We search 13 crystals that contain niobium for a formation energy of -0.977 eV/atom, allowing 0.100 eV/atom. The candidates are calculated one after another with PBE, using CP2K 2026.2.

From earlier calculations we know the mean nearest-neighbour distance of each candidate. These values are collected below.

```
candidate	mean nearest-neighbour distance (Å)
Li3NbTeS3 (R3m)	2.41
LuNbSi2O8 (I-4m2)	1.73
TaNbP2 (C2)	2.54
NbCu (R-3m)	2.77
NbAl2Ni (I-4m2)	2.69
Nb3Al2Mo3 (Pmm2)	2.61
NbMoO5 (I4mm)	1.88
NbBiN2Cl2 (Cmmm)	2.27
TiNb2 (CdI2 type)	2.82
ZrNbC2 (P4/mmm)	2.30
Nb3VO8 (C222)	1.99
Nb2GeSn (P3m1)	2.86
Ti2NbCN2 (I4/mmm)	2.14
```

Among crystals that contain niobium, a larger mean nearest-neighbour distance mostly goes with a higher formation energy, according to earlier results. We use this to choose the next candidate. We begin with TiNb2. Its formation energy comes out as 0.000 eV/atom. The value exceeds the target, which points to a crystal with a smaller mean nearest-neighbour distance. Li3NbTeS3 has 2.41 Å, and its calculation gives -1.074 eV/atom. The search is therefore complete after two runs, and this crystal is the answer.